From a set of 10 crystals that contain magnesium, a crystal with a band gap of 2.1 eV is sought, with a tolerance of 0.1 eV. The band gap is computed for one candidate at a time using PBE+D3 in CP2K 2026.2. Prior to these calculations, all structures were relaxed with PBEsol. The table below gives the known mean atomic mass of every candidate.

```
candidate    structure  mean atomic mass (u)
MgZn4CdS6           C2                    49
Mg2Zn2CdTe5         Pm                    93
MgZn3O4          I-42m                    36
MgZn4CdO6           C2                    41
Mg2Cd2SO3       P4/mmm                    44
MgZn4CdSe6          C2                    73
MgZn4CdTe6          C2                    97
MgAu         CsCl type                   111
Mg4SiGe3N8          P1                    28
MgZnCdTe3         P3m1                    97
```

Earlier results for crystals that contain magnesium show that those with a higher mean atomic mass mostly have a smaller band gap. This relation is used to guide the choice of candidates. The first calculation is carried out for MgZnCdTe3 and yields a band gap of 0.0 eV. The value lies below the target. The search therefore moves to Mg4SiGe3N8, whose mean atomic mass of 28 u is lower, and obtains 3.2 eV. Fitting a straight line to the last two points gives a mean atomic mass of roughly 52 u for the target. Among the candidates left, MgZn4CdS6, with 49 u, is closest. Its result is 2.1 eV. This is the crystal that was sought, and the search concludes here.